To find which of 14 crystals of three elements came to a density of 8.3 g/cm³, within 0.3 g/cm³, candidates were calculated singly in GPAW 26.7.0 with WC.

Below, the already known mean atomic mass is listed for every candidate.

```
candidate                  mean atomic mass (u)
PbZrO3 (cubic perovskite)                 69.28
ScAlAs2 (P4/mmm)                          55.45
MgZnO2 (Pmn2_1)                           30.42
LaPbBi2 (P4/mmm)                         191.02
Cu2PbO2 (I4_1/amd)                        73.26
LaGaO3 (cubic perovskite)                 51.33
Co2RuMo (P4/mmm)                          78.72
SnSiO4 (P-4m2)                            35.13
TaPtSi (half-Heusler)                    134.71
AlIn3P4 (P-43m)                           61.92
Ga2AsP (R3m)                              61.34
GaB3Sb4 (P-43m)                           73.65
BeGaPt2 (Heusler)                        117.22
ZrCo6Ge6 (P6/mmm)                         67.74
```

Earlier results for crystals of three elements showed that those with a higher mean atomic mass mostly had a higher density, and this guided the choice of candidates.

1. The first candidate was BeGaPt2, whose density came out as 14.7 g/cm³.
2. Since the value exceeded the target, the next candidate was MgZnO2, with a lower mean atomic mass of 30.42 u. Its result was 4.3 g/cm³.
3. From the last two results, a straight line gave a mean atomic mass of about 63.80 u for the target. AlIn3P4, at 61.92 u, was the nearest remaining crystal and gave 4.3 g/cm³.
4. A candidate with a higher mean atomic mass was needed because the result was too low. Co2RuMo, with 78.72 u, gave 10.8 g/cm³.
5. The straight line through the last two points reached the target at a mean atomic mass near 72.26 u. The next candidate was therefore Cu2PbO2, whose mean atomic mass is 73.26 u. It gave 8.3 g/cm³.

This crystal matched the target of 8.3 g/cm³, and the search was ended after five runs.